# Finding the strain along the line at right angles to a shortest lattice vector under uniaxial stress that gives ZrTiPTe2 (single layer) a chosen film height

This search uses PET-OMat-S in UPET to find the strain along the line at right angles to a shortest lattice vector under uniaxial stress at which ZrTiPTe2 (single layer) reaches a film height of 6.499 Å within 0.005 Å. Only a fixed set of settings is available for the runs, namely 0, +1.2, +2.4 and +4.8 %.

Our first calculation is at +4.8 %. The result is 6.398 Å. With the starting setting at one extreme and its result too low, the remaining options all lay in one direction. Following that direction, +2.4 % was run next and gave 6.446 Å. Assuming the result changes linearly through the last two runs, the target lies at about -0.2 %. Using the nearest possible setting, 0 %, we obtain 6.496 Å. That is close enough to the target of 6.499 Å, and no further runs were needed. In total the search took three runs.